Goal: find one of 14 crystals that contain barium with a refractive index of 2.21, within 0.01. Candidates are calculated one by one with PBEsol in the unnamed code.

For each candidate, the band gap is known from earlier calculations. The table shows these values.

```
candidate,band gap (eV)
Ba2TiSnO6 (Fm-3m),3.023
BaSrO2 (P4/mmm),2.037
BaSrCa2Nb2O9 (P-3m1),3.139
Ba2ZrGeO6 (P4/mmm),1.764
Ba2Ag2O3 (C2/m),1.770
Ba2TiSnO6 (Amm2),2.276
BaBr2 (Pnma),4.112
BaCaSn2O6 (Amm2),1.161
BaSrTe2 (P4/mmm),1.492
Ba2ZrPbO6 (Fm-3m),2.359
Ba3Zr2HfO9 (P-3m1),3.292
Ba4Ta2O9 (P6_3/m),4.145
Ba4I2BrClF4 (I4mm),4.261
Ba4MgO5 (I4/m),2.172
```

Among crystals that contain barium, a larger band gap mostly goes with a lower refractive index. Earlier results show this, and the search uses it.

We start with BaBr2. It gives 1.96.

Below the target, so we move to a smaller band gap. Ba2ZrPbO6 has 2.359 eV and gives 2.28.

A straight line through the last two results points to a band gap of about 2.742 eV. So Ba2TiSnO6 (Fm-3m), with 3.023 eV, is next. This gives 2.31.

Ba2TiSnO6 (Fm-3m) goes the wrong way. The band gap alone does not decide the result. We continue. To lower the result, a crystal with a larger band gap is required, and Ba3Zr2HfO9, with 3.292 eV, is selected. It gives 2.21.

This is the crystal the search looked for.